Computational screening of crystals of three elements by band gap

Among 12 crystals of three elements, we search for one with a band gap of 2.45 eV within 0.10 eV. Candidates are computed one by one using WC in GPAW. All structures had previously been relaxed at the PBE level. Known values of mean atomic mass for all candidates are given in the following table.

```
candidate         structure  mean atomic mass (u)
K4HgP2                 R-3m                  59.8
Ga3Sb2As               P3m1                  87.9
SrZrO3                 Cmcm                  45.4
HfSiO4               Pmc2_1                  45.1
ScGa5Co              P4/mmm                  64.6
GeSn2Pb               P-4m2                 129.3
TiSiC2               P6_3mc                  25.0
CaTiO3                  R3m                  27.2
Sn3SeS2               P-3m1                  83.2
AlBiO3                 R-3c                  56.8
SrHfO3     cubic perovskite                  62.8
ZnCdTe2                R-3m                 108.2
```

Among crystals of three elements, a higher mean atomic mass has mostly gone with a smaller band gap in earlier results. The choice of candidates follows this trend. The calculation for Sn3SeS2 comes first and returns 0.00 eV. Next is HfSiO4, whose mean atomic mass of 45.1 u is lower. Its result is 4.89 eV. Next comes ScGa5Co, whose mean atomic mass of 64.6 u is closest to the linear estimate of 64.1 u. Its result is 0.00 eV. A straight line through the last two results puts the target at a mean atomic mass of about 54.8 u. Closest among those left is AlBiO3 (56.8 u), which gives 2.40 eV. This identifies the crystal sought, which concludes the search.